Calculations with MACE-MPA-0 in MACE, one candidate at a time, are used to find which of 13 crystals of space group P-4 that contain oxygen has a density of 3.070 g/cm³, allowing 0.200 g/cm³.

Each candidate comes with a known mean atomic mass, collected in the table below.

```json
[
  {"candidate": "ScGaN2O8", "mean atomic mass (u)": 22.6},
  {"candidate": "Sr3CaTi2Pb2O12", "mean atomic mass (u)": 50.3},
  {"candidate": "ScGaP2O8", "mean atomic mass (u)": 25.4},
  {"candidate": "SrCa3Hf2Sn2O12", "mean atomic mass (u)": 49.7},
  {"candidate": "Ba2Ca2Hf3TiO12", "mean atomic mass (u)": 56.5},
  {"candidate": "HfSi3O8", "mean atomic mass (u)": 32.6},
  {"candidate": "Si3GeO8", "mean atomic mass (u)": 23.7},
  {"candidate": "TiSi3O8", "mean atomic mass (u)": 21.7},
  {"candidate": "Si3SnO8", "mean atomic mass (u)": 27.6},
  {"candidate": "La2Y2ScAl3O12", "mean atomic mass (u)": 38.7},
  {"candidate": "Ba2Ca2HfTi3O12", "mean atomic mass (u)": 43.4},
  {"candidate": "SrCa3Ti2Pb2O12", "mean atomic mass (u)": 45.5},
  {"candidate": "Sr3CaHf2Sn2O12", "mean atomic mass (u)": 54.5}
]
```

Past results for crystals of space group P-4 that contain oxygen suggest that a higher mean atomic mass mostly comes with a higher density. The search leans on that tendency when picking candidates. The search starts with La2Y2ScAl3O12, which gives 5.668 g/cm³. The value lies above the target. A lower mean atomic mass is needed, and TiSi3O8, with 21.7 u, gives 2.083 g/cm³. On a linear estimate from the last two results, the target lies at a mean atomic mass near 26.4 u. ScGaP2O8, with 25.4 u, is the closest of the remaining crystals and gives 2.336 g/cm³. Joining the last two results with a straight line points to a mean atomic mass of about 36.1 u. Among those still untried, HfSi3O8 (32.6 u) is nearest, and its result is 3.020 g/cm³. The result sits close enough to the target to settle the matter, and the search ends with this crystal after four runs.